Screening crystals of space group P4_2/mnm for a chosen minimum direct gap

Which of 12 crystals of space group P4_2/mnm has a minimum direct gap of 0.979 eV, within 0.100 eV? The search answers this by calculating one candidate at a time with PBEsol in VASP.

The following table gives the formation energy of each candidate. The values come from earlier calculations.

```
candidate	formation energy (eV/atom)
MgSb2O6	-1.8844
BeS	-1.0391
AlP	-0.5043
Na3AgO3	-1.0497
ZnO	-1.4575
ZnS	-0.7642
Ga3Fe	-0.2836
Na3CuO3	-1.1797
CaTa2O6	-3.0415
SiO2	-2.8231
HfO2	-3.6321
AlSb	-0.0378
```

For crystals of space group P4_2/mnm, earlier results link formation energy and minimum direct gap. A higher value of one mostly comes with a lower value of the other. The choice of candidates follows this.

1. The first run is for ZnS. It gives 2.237 eV.
2. The target is lower than this. A higher formation energy is needed. AlSb, with -0.0378 eV/atom, yields 0.959 eV.

This value is close enough to the target. No further crystal is checked.